Below, the strain along [001] under uniaxial stress is varied for TiAlRu (Amm2) until its transverse strain lies within 0.10 % of 0.50 %. The calculations were done in VASP with PBEsol. Calculations are available only at the following settings: -3, -1.5, +1.5 and +3 %.

At +1.5 %, the first run gives -0.47 %.

At this point the result is too low. It is known that a crystal that is stretched in one direction usually shrinks across it. The search therefore continues with -1.5 %, and the value becomes 0.49 %. The result lies within the tolerance, and no further runs are needed.